### Finding the biaxial strain in the (110) plane that sets the density of MgO (rock salt)

For MgO (rock salt) we seek the biaxial strain in the (110) plane that brings its density to 3.470 g/cm³, allowing a tolerance of 0.008 g/cm³. The calculations are run with PBEsol in VASP 6.6.1. It should be borne in mind that the computations are limited to -1, 0, +1 and +2 %.

Starting at 0 %, the result is 3.588 g/cm³. As the current value is too high and stretching a crystal usually lowers its density, the search moves to +1 %. This gives 3.532 g/cm³. The straight line through the last pair of points crosses the target at about +2.1 %, so the next run is at +2 %, the nearest setting. It yields 3.475 g/cm³. The value is now close enough to 3.470 g/cm³, and no further runs are needed.